# Finding the biaxial strain in the (110) plane at which Sr2TiRuO6 (I4/m) reaches a target density

In this section I look for the biaxial strain in the (110) plane that brings the density of Sr2TiRuO6 (I4/m) to 5.84 g/cm³, within 0.01 g/cm³, with calculations done in SevenNet at the SevenNet-0 level. Only the settings -3, -2, -1 and 0 % were available for the runs.

The search begins at 0 %, where the result is 5.64 g/cm³. Physics gives a clear hint here: stretching a crystal usually lowers its density. With the value too low, the next setting to try was -2 %, and it produced 5.77 g/cm³. Drawing a straight line through the last two results, the target would be reached at about -3.1 %. The closest setting available is -3 %, and it gives 5.83 g/cm³. This value is sufficiently close to the target, and so no further runs were needed.